To find the biaxial strain in the (001) plane at which Ag2PdSn (Pm) attains a volume per atom of 18.08 Å³, within 0.03 Å³, we performed a series of SevenNet-l3i5 calculations with SevenNet 0.13.0. Since runs are possible only at -2, -1, 0, +1 and +2 %, the answer is restricted to these values.

The first calculation, at 0 %, gives 18.27 Å³. It is known that stretching a crystal usually gives it more volume. As the current result was too high, this pointed to -2 % as the next setting, and the run there gave 18.08 Å³. The result is thus within the tolerance, and the search concluded after two runs in total.